### The minimum direct gap of SrSnS3 (R3m) as a function of pressure: work so far

We want to find the pressure at which the minimum direct gap of SrSnS3 (R3m) comes to 0.697 eV, to within 0.008 eV, using PBE calculations in Quantum ESPRESSO 7.5. Only the settings 0, 1, 2 and 3 GPa are available for runs.

A first run at 0 GPa yields 0.540 eV.

The first run already used the setting at the end of the range, and its value came out too low. Only settings on one side remain, so the next run used 1 GPa, which gave 0.594 eV.

Drawing a straight line through the last two results puts the target at roughly 2.9 GPa. The next run was therefore at 3 GPa, the nearest available setting, and gives 0.697 eV.

This result is inside the tolerance, so the search is complete.